Of 10 crystals of space group Fm-3m that contain chlorine, one is sought whose elastic constant C12 is 19.34 GPa, within 0.80 GPa. Runs use PET-MAD-S 1.6 in UPET, one candidate after another.

Earlier calculations give the formation energy of each candidate, as listed below.

| candidate | formation energy (eV/atom) |
|---|---|
| K6CdCl8 | −2.10 |
| Cs2WCl6 | −1.63 |
| Cs2CdHgCl6 | −1.62 |
| Cs2LiLaCl6 | −2.48 |
| K2AgWCl6 | −1.21 |
| Cs2NaLaCl6 | −2.49 |
| Rb2WCl6 | −1.60 |
| K2AuAsCl6 | −1.23 |
| K2WCl6 | −1.57 |
| LuYCl6 | −2.54 |

In earlier results for crystals of space group Fm-3m that contain chlorine, the elastic constant C12 was mostly higher where the formation energy was higher. This rule, limited to crystals of space group Fm-3m that contain chlorine, informs the selection.

Starting with Cs2WCl6, the result is 9.27 GPa. Below the target, so the search moves to a higher formation energy. K2AgWCl6, with −1.21 eV/atom, gives 19.68 GPa. That result meets the target of 19.34 GPa, and the search stops after two runs.